Among 10 crystals of space group P4/mmm that contain silicon, a crystal with a density of 3.0 g/cm³, within 0.2 g/cm³, was sought by calculating the density of one candidate after another with PBE in VASP. For all candidates, the mean atomic mass is known beforehand, as shown below.

| candidate | mean atomic mass (u) |
|---|---|
| MoSi2 | 51 |
| SiGe5 | 65 |
| WSiSN2 | 54 |
| SiF | 24 |
| CuSi3B | 32 |
| MoSi5 | 39 |
| Hf2SiOF2 | 73 |
| WSiS2N | 58 |
| Zr3SiO | 64 |
| Na2Ta2AlSi | 77 |

In earlier results for crystals of space group P4/mmm that contain silicon, the mean atomic mass and the density mostly rise together, and this relation guided which candidate came next.

For CuSi3B, the first crystal calculated, the density is 4.1 g/cm³. As the value is above the target, SiF is chosen next for its lower mean atomic mass of 24 u, and it gives 2.8 g/cm³. Its result meets the target of 3.0 g/cm³ within the tolerance, which identifies it as the crystal sought.